We want the share of In replaced by Ga at which Al2In3As4P (Cm) has a volume per atom of 23.18 Å³, give or take 0.20 Å³, and find it with PET-OMAD-S in UPET. The set of possible runs is fixed: 0, 33.3, 66.7 and 100 %.

At 33.3 %, the first value obtained is 24.24 Å³. Too high, then, and with one run there is no telling which direction helps. A run at 100 % follows and yields 22.25 Å³. A straight line through the last two runs reaches the target at about 69 %. The nearest available setting is 66.7 %, which gives 23.24 Å³. That is close enough to the target of 23.18 Å³, and the search stops after three runs.